We want the band gap of ZnCdTeSe (Pmm2) to come to 0.460 eV, give or take 0.005 eV, and we look for the biaxial strain in the (001) plane that does this. Each run is an LDA calculation in GPAW. Only -2, -1, 0, +1 and +2 % can be chosen as settings for a run.

At +1 %, the starting point, the result is 0.531 eV. Too high. With only one point we do not yet know which way to move, so we run at +2 % and get 0.550 eV. The linear estimate from the two latest results is about −2.7 %. The closest setting to that is −2 %, which gives 0.457 eV. That is within the tolerance, and the search ends here.